# Screening films with (100) faces by ionisation energy

Here the target is an ionisation energy of 6.12 eV, within 0.10 eV. There are 9 films with (100) faces to choose from. We work through them one at a time with PBE in Quantum ESPRESSO. The table shows the mean nearest-neighbour distance for every candidate, taken from earlier calculations.

```json
[
  {"candidate": "ZnSnO3(100)", "crystal structure": "C2/m", "film": "19.0 Å", "mean nearest-neighbour distance (Å)": 1.98},
  {"candidate": "Al2PN(100)", "crystal structure": "P-4m2", "film": "5.3 Å", "mean nearest-neighbour distance (Å)": 2.03},
  {"candidate": "LaCuSO(100)", "crystal structure": "P4/nmm", "film": "4.0 Å", "mean nearest-neighbour distance (Å)": 2.29},
  {"candidate": "SiGeO4(100)", "crystal structure": "P2_1", "film": "4.4 Å", "mean nearest-neighbour distance (Å)": 1.66},
  {"candidate": "In3SbP2(100)", "crystal structure": "I-4m2", "film": "8.8 Å", "mean nearest-neighbour distance (Å)": 2.61},
  {"candidate": "ZrHfO4(100)", "crystal structure": "Pmmn", "film": "3.6 Å", "mean nearest-neighbour distance (Å)": 1.99},
  {"candidate": "GeSnO4(100)", "crystal structure": "Pmn2_1", "film": "9.3 Å", "mean nearest-neighbour distance (Å)": 1.90},
  {"candidate": "NbVO5(100)", "crystal structure": "Pmn2_1", "film": "7.4 Å", "mean nearest-neighbour distance (Å)": 1.74},
  {"candidate": "NbAlO4(100)", "crystal structure": "C2/m", "film": "11.7 Å", "mean nearest-neighbour distance (Å)": 1.87}
]
```

We use a rule from earlier results for films with (100) faces. A larger mean nearest-neighbour distance usually comes with a lower ionisation energy. This guides the choice.

We begin with LaCuSO(100). It gives 4.25 eV.

The value falls short. We choose GeSnO4(100) next, since its mean nearest-neighbour distance, 1.90 Å, is smaller. It gives 6.68 eV.

A straight line through the last two results puts the target at a mean nearest-neighbour distance of about 1.99 Å. Of the candidates left, ZrHfO4(100) comes nearest, at 1.99 Å, and it gave 6.21 eV.

ZrHfO4(100) gives 6.21 eV, which meets the target of 6.12 eV. That took three runs.